# Locating the biaxial strain in the (0001) plane at which Ti2CN (R-3m) reaches a target volume per atom

Calculations with PBE in VASP determine at which biaxial strain in the (0001) plane the volume per atom of Ti2CN (R-3m) comes to 9.742 Å³ within 0.020 Å³. The available settings are limited to -3, -2, -1 and 0 %.

We start at −2 % and obtain 9.610 Å³. We know that stretching a crystal usually gives it more volume. As the present value is too low, the search continues with 0 % and obtains 9.891 Å³. A straight line through the last two runs reaches the target at about −1.1 %. The nearest available setting is −1 %, which gives 9.750 Å³. The result meets the target of 9.742 Å³ within the tolerance, so the search stops after three runs.

We summarize all of these runs in the table below, listed in the order in which they ran.

| strain (%) | volume per atom (Å³) |
|---|---|
| −2 | 9.610 |
| 0 | 9.891 |
| −1 | 9.750 |